Among 13 indium-doped crystals that contain germanium, a crystal with a change in volume per atom of 0.943 % is sought, within a tolerance of 0.100 %. Each candidate is calculated in turn, with PET-OMat-S in UPET. For each candidate, the distance to the site's neighbours is available from earlier work and is summarised here.

| candidate | crystal structure | defect | mean distance to neighbours (Å) |
|---|---|---|---|
| Ge3N4 | P6_3/m | In-doped, cell of 28 atoms | 2.06 |
| Si4Ge3C | P-43m | In-doped, cell of 32 atoms | 2.31 |
| Si4Ge | Imma | In-doped, cell of 30 atoms | 2.55 |
| Si2Ge3Sn | I-4m2 | In-doped, cell of 30 atoms | 2.61 |
| Si2GeN4 | Cc | In-doped, cell of 28 atoms | 2.07 |
| Si5Ge3 | R3m | In-doped, cell of 48 atoms | 2.58 |
| CdGeP2 | R3m | In-doped, cell of 28 atoms | 2.64 |
| Si5GeN8 | Pm | In-doped, cell of 42 atoms | 2.04 |
| SiGe5Sn2 | P3m1 | In-doped, cell of 32 atoms | 2.61 |
| Ga2CdGeN4 | I-4 | In-doped, +1.5% biaxial strain in the (001) plane, cell of 32 atoms | 2.17 |
| KAgGeF6 | F-43m | In-doped, cell of 36 atoms | 2.10 |
| Co4Si3Ge | R3 | In-doped, cell of 32 atoms | 2.66 |
| Si5Ge6Sn | P3m1 | In-doped, cell of 48 atoms | 2.59 |

In earlier work on indium-doped crystals that contain germanium, crystals with a larger distance to the site's neighbours have mostly shown a smaller change in volume per atom. The next candidate is chosen with this in mind.

The first calculation, for In-doped SiGe5Sn2, yielded -0.134 %.

The result falls short of the target. The next candidate is therefore In-doped Si4Ge3C, whose distance to the site's neighbours is smaller at 2.31 Å. Its result was 1.958 %.

As the value is too high, the search moved to a larger distance to the site's neighbours, choosing In-doped Si5Ge3 (2.58 Å). The calculation gave 0.942 %.

This identifies the crystal in question, and no further candidates were examined.